**Screening crystals of space group P-4m2 for a given transverse speed of sound**

I looked for a crystal among 16 crystals of space group P-4m2 with a transverse speed of sound of 1.594 km/s, within 0.080 km/s, calculating the transverse speed of sound for one candidate at a time with SevenNet-0 in SevenNet 0.13.0.

The mean nearest-neighbour distance of each candidate is known from earlier calculations and is listed below.

```
candidate,mean nearest-neighbour distance (Å)
Si7Sn,2.392
ScInN2,2.132
MgCdS2,2.496
Fe3Co2Ni7,2.481
CuBiTe2,2.721
InBN2,1.801
In2SbP,2.682
NbCo3Rh3W,2.627
GaBP2,2.100
MoSiC2,1.927
Al3CuAs2Se2,2.454
ZrHf3Se8,2.730
Al2RuMo5,2.542
B2AsP,2.009
MgBe8CdCu2,2.308
Zn2SeS,2.404
```

Among crystals of space group P-4m2, a larger mean nearest-neighbour distance has mostly gone with a lower transverse speed of sound in earlier results, and I chose candidates accordingly.

1. The transverse speed of sound of NbCo3Rh3W, the first candidate, is 2.060 km/s.
2. Because this is too high, I picked ZrHf3Se8 next, with a larger mean nearest-neighbour distance (2.730 Å). The calculation yields 1.532 km/s.

This crystal is therefore the one I was looking for.